## Choosing among crystals of space group P2/c by their effective hole masses

The task is to find, among 13 crystals of space group P2/c, one whose effective hole mass is 1.1 mₑ to within 0.1 mₑ. Each candidate is calculated separately with PBE in VASP 6.6.1. We begin from earlier calculations, which give the following band gap for the candidates.

| candidate | band gap (eV) |
|---|---|
| LuNbO4 | 3.40 |
| HfSnO4 | 3.18 |
| NbBiO4 | 2.26 |
| CsSbSe2 | 1.37 |
| TaInO4 | 3.50 |
| SiGeO4 | 2.91 |
| ScAlIn2N4 | 1.71 |
| YNbO4 | 3.44 |
| KSbSe2 | 1.13 |
| NaAuTe4 | 0.42 |
| SrMgZnN2 | 1.05 |
| YSc4GaN6 | 0.53 |
| CaMgZnN2 | 1.27 |

Among crystals of space group P2/c, a larger band gap mostly goes with a larger effective hole mass, according to earlier results. We use this to choose the next candidate.

1. The first candidate is NaAuTe4, with an effective hole mass of 0.6 mₑ.
2. Too low. A larger band gap should help, so the next candidate is CaMgZnN2, with a band gap of 1.27 eV. It gives 0.4 mₑ.
3. This runs against the rule of thumb: CaMgZnN2 takes us further from the target. Other factors besides the band gap play a part, so the search goes on. To bring the value up, we pick a crystal whose band gap is larger: NbBiO4, at 2.26 eV. The result is 0.9 mₑ.
4. The linear estimate from the last two results is a band gap of about 2.66 eV. Of the crystals left, SiGeO4, at 2.91 eV, is nearest, and it gives 1.1 mₑ.

The search is therefore complete after four runs, and this crystal is the answer.